**Locating the wanted band gap among crystals of space group C2**

Among 13 crystals of space group C2, the workflow seeks one with a band gap within 0.200 eV of 1.940 eV, calculating the band gap with SCAN in VASP 6.6.1 for one candidate at a time. Structure relaxation was done separately, with PBE.

The mean atomic mass of each candidate is already known:

| candidate | mean atomic mass (u) |
|---|---|
| AlGaN2O8 | 21.06 |
| YScSi2O7 | 27.46 |
| BaCuB2O5 | 33.61 |
| Au4Br2N3Cl | 102.52 |
| LuYSi2O7 | 39.28 |
| Mg10GaBi | 43.48 |
| Si2SnO6 | 30.10 |
| ScTaGa2Si2 | 70.25 |
| Si3Se2O4 | 34.02 |
| ScTaAl2Si2 | 56.01 |
| CsGeI2Br | 107.85 |
| CsCrAs2Te7 | 111.63 |
| Si2SnCO8 | 26.24 |

For crystals of space group C2, the band gap is mostly smaller where the mean atomic mass is higher, according to earlier results. The next candidate is chosen on this basis. The first candidate is Si2SnO6, with a band gap of 3.783 eV. Since the value is too high, the next candidate is ScTaAl2Si2, whose mean atomic mass is higher (56.01 u). Result: 0.000 eV. The last two results give a linear estimate of about 42.72 u for the mean atomic mass, so Mg10GaBi, at 43.48 u, is next. It gives 0.000 eV. Too low. A candidate with a lower mean atomic mass is next, BaCuB2O5 (33.61 u), which gives 1.805 eV. With this crystal the target 1.940 eV is met, and the search ends after four runs.